At which strain along [1-100] under uniaxial stress does the volume per atom of WTeS (P-6m2) reach 20.895 Å³, within 0.020 Å³? Calculations with PBE+D3(BJ) in VASP are used to find out. Runs can be performed at 0, +1, +2 and +3 % and at no other settings.

Starting at 0 %, the calculation returns 20.539 Å³. The current result is too low, and stretching a crystal usually gives it more volume. This points to +2 % as the next setting. The run there gives 20.779 Å³. The last two runs, joined by a straight line, meet the target near +3.0 %. Of the available settings, +3 % is closest. It gives 20.908 Å³. The target was 20.895 Å³. This result is within the tolerance, so no further run is needed.